This search looks for the biaxial strain in its plane that brings the film height of TaNbPdSe6 (single layer) to 3.84 Å. A deviation of up to 0.01 Å is accepted. All runs use PET-OMat-S in UPET. Only the settings 0, +1.2, +2.4 and +4.8 % were available for the runs.

A first calculation at 0 % returns 3.92 Å. Since the first setting lies at one end of the range, a result that is too high leaves only one side open. The search moves to +1.2 %. This run gives 3.88 Å. Fitting a straight line to the last two runs points to about +2.4 %. We take +2.4 % as the nearest option. The result is 3.83 Å. This is close enough to the target value of 3.84 Å. The search therefore ends.

All runs are collected in the following table. They appear in the order in which they were carried out.

| strain (%) | height (Å) |
|---|---|
| 0 | 3.92 |
| 1.2 | 3.88 |
| 2.4 | 3.83 |